## Matching a target ionisation energy among films with (001) faces

Among 12 films with (001) faces, a crystal with an ionisation energy of 6.33 eV, within 0.10 eV, was sought. Candidates were calculated one after another with PBEsol in VASP. The geometries used here came from an earlier relaxation with PBE. The following table gives the band gap of the candidates, as found in earlier calculations.

| candidate | crystal structure | film | band gap (eV) |
|---|---|---|---|
| HfO2(001) | I4_1/amd | 13.2 Å | 3.47 |
| ScAl2InO6(001) | P2_1/c | 10.3 Å | 1.70 |
| TiO2(001) | – | 7 Å, O at the surface | 1.50 |
| TiCu4S4(001) | I-42m | 21.4 Å | 0.94 |
| TaNO(001) | P2_1/c | 7.7 Å | 1.90 |
| PtSnSe(001) | P2_13 | 12.7 Å | 0.40 |
| MgF2(001) | Pa-3 | 10.0 Å | 5.33 |
| LaAsO3(001) | P2_1/m | 6.1 Å | 3.11 |
| SiGeO4(001) | P2_1/c | 4.7 Å | 3.96 |
| KBr(001) | rock salt | 6.7 Å | 4.33 |
| GaBiO3(001) | C2/m | 20.7 Å | 1.78 |
| BiF3(001) | Pnma | 7.6 Å | 4.36 |

For films with (001) faces, earlier results showed that the ionisation energy was mostly higher where the band gap was larger. The search made use of this. SiGeO4(001) was calculated first and gave 8.29 eV. The result exceeded the target, and TiO2(001), whose band gap was 1.50 eV, was chosen for its smaller band gap. It gave 6.30 eV. This crystal was the one sought, and no further candidates were examined.